# Number of layers as a means to set the electron affinity of GaSe (P6_3/mmc)

This section finds the number of layers at which GaSe (P6_3/mmc) has an electron affinity of 3.704 eV, within 0.010 eV. The runs use HSE06@PBE in GPAW 26.7.0. Before these calculations, the structures were relaxed with PBE+D3(BJ). Values can be obtained at 1, 2, 3 and 4 layers, but not in between.

A first run is made at 1 layer. The result is 3.449 eV. The opening run used the extreme setting at one end. Its result was too low. So the search moves inward to 3 layers. This gives 3.699 eV. The result is close enough to the target. The search took two runs.